We seek the strain along [001] under uniaxial stress at which the transverse strain of BaSrTi2O6 (P4/mmm) comes to -0.26 %, within 0.03 %. Each run is a calculation with PBE in the unnamed code. Only the settings -1, -0.5, +0.5 and +1 % can be computed.

At -0.5 %, the calculation yields 0.13 %. The current value is too high. Since a crystal that is stretched in one direction usually shrinks across it, the setting should move accordingly. The next run uses +0.5 %. Its value is -0.12 %.

The last two runs define a straight line. It meets the target at roughly +1.06 %, so the next run is at +1 %. The value is -0.25 %. The result falls within the tolerance around the target. The search is complete after three runs.

The following table gathers the runs just described. Their order is the order of execution.

```
strain (%)  transverse strain (%)
-0.5                         0.13
0.5                         -0.12
1                           -0.25
```